For Fe (Pm-3m), at which volume per atom does the pressure come to -5.2 GPa within 2.0 GPa? This is settled by BLYP calculations in the unnamed plane-wave code. Only 11.221, 12.196, 12.684, 13.172 and 13.66 Å³ are on offer as run settings.

Starting at 12.196 Å³, the result is -0.1 GPa. 13.172 Å³ was chosen next because a smaller volume means a higher pressure and the last value was too high. It comes out at -11.8 GPa. A straight line through the last two runs reaches the target at about 12.62 Å³. The nearest setting available is 12.684 Å³, which gives -6.6 GPa. This meets the target of -5.2 GPa to within the tolerance, and the search ends.

For the record, every run described above, oldest first:

| volume per atom (Å³) | pressure (GPa) |
|---|---|
| 12.196 | -0.1 |
| 13.172 | -11.8 |
| 12.684 | -6.6 |